This section records a search for the pressure that brings the band gap of SeBr (Aea2) to 0.930 eV, with a tolerance of 0.020 eV. All runs use HSE06@PBE in GPAW. The structures used had previously been relaxed with rev-vdW-DF2. Calculations are available only at the following settings: 0, 2, 4, 6 and 8 GPa.

At 2 GPa, the first run yields 1.391 eV.
This is too high, and one run does not show which way to move, so a second run is made at 4 GPa. It gives 1.358 eV.
The step was in the right direction but fell short. A run further on, at 6 GPa, yields 0.919 eV.
As this falls within the tolerance, the search is complete.